Tuning the electron affinity of CdS (wurtzite) through the thickness of a film with (10-10) faces

The aim of this part of the work was to locate the thickness of a film with (10-10) faces for which the electron affinity of CdS (wurtzite) equals 3.960 eV within a tolerance of 0.040 eV. The calculations were carried out with PBE0@PBE in GPAW. Structural relaxation had been carried out separately with PBEsol before the properties were computed. Since runs are possible only at 3.6, 7.2, 10.7 and 14.3 Å, the answer is restricted to these values.

At 10.7 Å, the initial run gives 3.847 eV. This value is too low, and since a single run does not show in which direction to proceed, a second calculation was performed at 3.6 Å, giving 3.072 eV. As the last step went in the wrong direction, we turned to the other side and calculated at 14.3 Å, which gives 3.941 eV. This value lies within the tolerance, so the search was complete after three runs.